The maximum zone-centre phonon frequency without LO shift of Zr3HfSe8 (P-3m1) should come to 258.31 cm⁻¹, within 0.60 cm⁻¹. Calculations in UPET with PET-OMat-S+D3(BJ) show at which biaxial strain in the (0001) plane this happens. Runs are possible only at -0.8, 0, +0.8 and +1.6 %.

Starting at 0 %, the calculation returns 254.83 cm⁻¹. The result falls short of the target. With one run the direction is unknown, so the next run uses +0.8 %, which gives 250.41 cm⁻¹.

A linear estimate places the target at about -0.63 %. Since -0.8 % is the nearest available setting, the next run uses it and gives 258.45 cm⁻¹. The value falls within the tolerance. No further run is needed.